The target is a strain normal to the plane of 0.345 % for Ge3Sn (P6_3mc), within 0.040 %, and the variable to adjust is the biaxial strain in the (0001) plane. Each run was a calculation with PBEsol in the unnamed code. The calculations were limited to the settings -1, -0.5, +0.5 and +1 %. Any answer therefore refers to one of these values rather than to a point in between.

The first run, at -0.5 %, gives 0.264 %. It is known that a crystal that is stretched in a plane usually gets thinner across it. As the result up to this point was too low, this pointed towards -1 %, which gave 0.442 %. None of the available settings met the tolerance. The target, 0.345 %, lies between the results for -1 % and -0.5 %, two neighbouring settings, and -0.5 % comes closest with 0.264 %. Drawing a straight line between the two results gives an estimate of about -0.73 % for the target.